Target: a lattice parameter a of 4.5023 Å (within 0.0020 Å) for HfTa3C4 (Pm-3m). The pressure is varied and each setting is calculated with PBE in VASP. Calculations are available only at 0, 2.5, 5 and 7.5 GPa.

First run: 0 GPa, giving 4.5144 Å. The value so far is too high. Since pressure usually shortens the lattice parameters, the next run uses 2.5 GPa, which gives 4.5023 Å. The result lies within the tolerance, and the search stops here.